Target: a density of 6.50 g/cm³, within 0.40 g/cm³, among 11 crystals of space group P2/m. Calculations run one candidate at a time, with PET-MAD-S 1.6 in UPET 0.3.1.

Each candidate is listed with its mean atomic mass, which is already known.

```
candidate   mean atomic mass (u)
Cd4SiGeO8                  48.45
TiTaRe2                   150.31
ReW3                      184.43
YSc8GaN10                  32.92
ZrTa2Mo3C6                 67.75
YSc4AlN6                   31.65
CaCuAuSn2                 107.60
Sc2AlInN4                  35.97
HfTi2NbN4                  52.89
Ti2SiGe                    49.11
ZnGaHgAs2                  97.11
```

For crystals of space group P2/m, earlier calculations found a higher density mostly where the mean atomic mass is higher. The next candidate is picked on that basis. The search begins with ReW3, whose density is 19.63 g/cm³. The value lies above the target. A lower mean atomic mass is called for, and Ti2SiGe, at 49.11 u, gives 5.37 g/cm³. A linear estimate from the last two results points to a mean atomic mass near 59.83 u. The closest remaining candidate is HfTi2NbN4, at 52.89 u, which gives 8.48 g/cm³. Search closed without a match. The results so far and the search rule put the wanted mean atomic mass between 49.11 u and 52.89 u, but no untried candidate falls in that range. Closest: Ti2SiGe, at 5.37 g/cm³.